### Finding the biaxial strain in the (001) plane that sets the volume per atom of CdSi2SnO6 (C2/c)

Which biaxial strain in the (001) plane brings the volume per atom of CdSi2SnO6 (C2/c) to 13.3 Å³? We accept results within 0.1 Å³. Each run is done with VASP 6.6.1 at the PBEsol level. Only the settings -2.4, -1.2, 0, +1.2 and +2.4 % are available for runs.

Run 1 is at 0 % and gives 12.8 Å³.

So far the result is too low. From physics, stretching a crystal usually gives it more volume. The next setting is chosen on the side this points to. +2.4 % gives 13.3 Å³.

This value is close enough to the target of 13.3 Å³. The search took two runs.